**Searching films with (11-20) faces for a chosen ionisation energy**

Candidates are calculated one after another until one has an ionisation energy of 6.7 eV, within 0.1 eV. The pool holds 12 films with (11-20) faces. The method is PW91 in VASP 6.6.1. These calculations start from structures relaxed with PBE. The band gap of every candidate is known from earlier calculations. It is listed below.

| candidate | crystal structure | film | band gap (eV) |
|---|---|---|---|
| SnPb2Se2S(11-20) | P3m1 | 8.6 Å | 1.0 |
| Hg2PBr(11-20) | R3m | 4.3 Å | 2.0 |
| SnPb2SeS2(11-20) | P3m1 | 8.5 Å | 1.1 |
| GaInSbAs(11-20) | R3m | 6.6 Å | 0.3 |
| LiNbO3(11-20) | R3c | 10.4 Å | 3.1 |
| Ga2CS(11-20) | R3m | 7.0 Å | 1.0 |
| TiSiC2(11-20) | P3m1 | 8.0 Å | 0.7 |
| CaCd2As2(11-20) | P-3m1 | 8.9 Å | 0.4 |
| SnGeSiC(11-20) | P3m1 | 7.5 Å | 0.2 |
| SiC2(11-20) | P3m1 | 5.9 Å | 0.4 |
| ZnCdO2(11-20) | R3m | 6.9 Å | 0.9 |
| Li2TaSbO6(11-20) | R-3 | 7.8 Å | 2.1 |

Among films with (11-20) faces, a larger band gap mostly goes with a higher ionisation energy. This rule comes from earlier results. It is used to pick the next candidate.

The search starts with SnPb2Se2S(11-20). The result is 4.5 eV. The target is higher. Hence LiNbO3(11-20) is tried, whose band gap is larger at 3.1 eV. Its value is 6.7 eV. This crystal meets the target of 6.7 eV. The search ends here.